For Cd5HgS6 (Pm), the share of Cd replaced by Zn is sought at which the Debye temperature comes to 245.7 K (within 4.0 K). The runs use MACE-MPA-0+D3(BJ) in MACE 0.3.16. Only the settings 20, 60, 80 and 100 % are available for runs.

First run: 80 %, giving 260.1 K. The value is above the target, but one run cannot show the direction. At 60 % the result is 245.0 K. The target 245.7 K is met within the tolerance, and the search ends.